## Which biaxial strain in the (001) plane brings the strain normal to the plane of Ba2SrTi3O9 (Cmmm) to its target value

Using rigid-ion Morse in LAMMPS, we searched for the biaxial strain in the (001) plane that brings the strain normal to the plane of Ba2SrTi3O9 (Cmmm) to -2.0 %, with a tolerance of 0.2 %. Only the settings -2, -1, +1 and +2 % were available for runs, and no values between them have been computed.

The search opened with a run at -1 %, which gave 1.1 %. The value obtained so far was too high, and since a crystal that is stretched in a plane usually gets thinner across it, the search moved to +1 %, which gave -1.1 %. From a linear estimate based on the last two runs we expected the target at about +1.8 %, so we ran at +2 %, the closest setting available, and obtained -2.0 %. That is close enough to the target of -2.0 %, and no further runs were needed.

The table below lists all runs described so far, in the order in which they were made.

\begin{tabular}{lr}
\hline
strain (\%) & normal strain (\%) \\
\hline
-1 & 1.1 \\
1 & -1.1 \\
2 & -2.0 \\
\hline
\end{tabular}